The target for PtSi (Pnma) is a volume per atom of 15.09 Å³, within 0.01 Å³. The setting to find is the biaxial strain in the (010) plane, and MACE-MPA-0 calculations in MACE are used for it. The choice is limited to -2.25, -1.5, -0.75 and 0 %. Settings in between can't be run.

Run one is at −2.25 % and yields 14.93 Å³. So far the result is too low. We know that stretching a crystal usually gives it more volume. That points to −0.75 %, which gives 15.09 Å³. That matches 15.09 Å³ within the tolerance, so no more runs are needed.